Which of 13 films that contain indium reaches an ionisation energy of 5.37 eV, within 0.02 eV? We answer this with LDA in GPAW 26.7.0, calculating one candidate at a time. The calculations start from structures already relaxed with PBE.

The following table lists the band gap for each candidate, taken from earlier calculations.

| candidate | crystal structure | film | band gap (eV) |
|---|---|---|---|
| InAlN2(11-20) | R3m | 10.0 Å | 0.80 |
| In2AsP(11-20) | R3m | 4.3 Å | 1.66 |
| AlInS3(10-10) | R-3 | 5.5 Å | 1.59 |
| InAs(110) | zinc blende | 10.9 Å | 0.45 |
| GaInAsP(11-20) | R3m | 6.2 Å | 0.54 |
| GaInN2(010) | Pmc2_1 | 17.7 Å | 0.41 |
| In2SbP(11-20) | P3m1 | 8.9 Å | 0.89 |
| In6BiSb3As2(11-20) | – | 7 Å, As at the surface | 0.33 |
| Ga4In2SbAsP4(100) | – | 8 Å, Sb at the surface | 1.11 |
| In2B2P3N(11-20) | – | 7 Å, N at the surface | 0.75 |
| InTe(101) | I4/mcm | 5.5 Å | 0.33 |
| AlGaInAs3(11-20) | P3m1 | 6.3 Å | 0.45 |
| GaInSbP(11-20) | R3m | 4.3 Å | 1.52 |

Earlier results for films that contain indium show that those with a larger band gap mostly have a higher ionisation energy. This guides the choice among the candidates. For AlGaInAs3(11-20), the first candidate, the calculation yields 5.25 eV. Since the value is too low, we move to a larger band gap and calculate In2B2P3N(11-20) (0.75 eV), which yields 4.90 eV. With In2B2P3N(11-20), the value moves away from the target, which shows that the band gap is not the only factor at work. To raise the value, the next candidate is Ga4In2SbAsP4(100), with a larger band gap of 1.11 eV. It gives 5.08 eV. That is too low, so the next candidate has a larger band gap: GaInSbP(11-20), at 1.52 eV. It gives 5.30 eV. A linear estimate through the last two results gives a band gap of about 1.65 eV for the target. In2AsP(11-20), at 1.66 eV, comes closest among those left and yields 5.38 eV. With 5.38 eV, In2AsP(11-20) meets the target of 5.37 eV. The search takes five runs.